Finding the strain along [001] under uniaxial stress at which BeGeP2 (I-42d) reaches a target density

Target: a density of 3.46 g/cm³ ± 0.01 g/cm³ for BeGeP2 (I-42d). Runs with SCAN in GPAW vary the strain along [001] under uniaxial stress until the target is met. Runs are possible only at -3, -1.5, 0, +1.5 and +3 %.

The first try uses +1.5 % and yields 3.38 g/cm³. The value so far is too low. Since stretching a crystal usually lowers its density, the next run uses 0 %. It gives 3.41 g/cm³. The linear estimate from the last two runs is about -2.5 %. We run at -3 %, the closest available setting, and get 3.46 g/cm³. The result is close enough to the target of 3.46 g/cm³. The search stops here.